At what biaxial strain in the (100) plane does the effective hole mass of ZrGeO4 (Pmn2_1) reach 1.83 mₑ, within 0.01 mₑ? Calculations with AM05 in SIESTA answer this. The crystal structures had been relaxed with r2SCAN before these calculations. The settings that can be computed are -1.5, 0, +1.5 and +3 %.

The search starts at 0 %. The result there is 1.79 mₑ. Too low. A single run cannot show the direction, so +3 % is tried next. It gives 1.98 mₑ. Between 0 % and +3 % the value crosses the target. +1.5 % is chosen from that interval. The result there is 1.86 mₑ. The results for 0 % and +1.5 % lie on either side of 1.83 mₑ. These two settings are neighbours, so nothing lies between them. Neither is close enough. +1.5 % comes closest, with 1.86 mₑ. Interpolating in a straight line gives about +0.9 %.